Finding the biaxial strain in the (0001) plane that gives MoSnS4 (P-6m2) a chosen maximum zone-centre phonon frequency without LO shift

Target: a maximum zone-centre phonon frequency without LO shift of 411 cm⁻¹ ± 1 cm⁻¹ for MoSnS4 (P-6m2). Setting varied: biaxial strain in the (0001) plane. Method: PBE+D3(BJ), run in GPAW 26.7.0. Only the settings -0.75, 0, +0.75 and +1.5 % are available for runs.

At -0.75 % the first run gives 432 cm⁻¹. With the first run at the edge of the range already too high, the remaining candidates all lie on one side. The next is +0.75 %, with 418 cm⁻¹. By a straight line through the last two points, the target lies at about +1.50 %. +1.5 % is nearest and gives 411 cm⁻¹. This matches the target of 411 cm⁻¹ within the tolerance, so the search ends after three runs.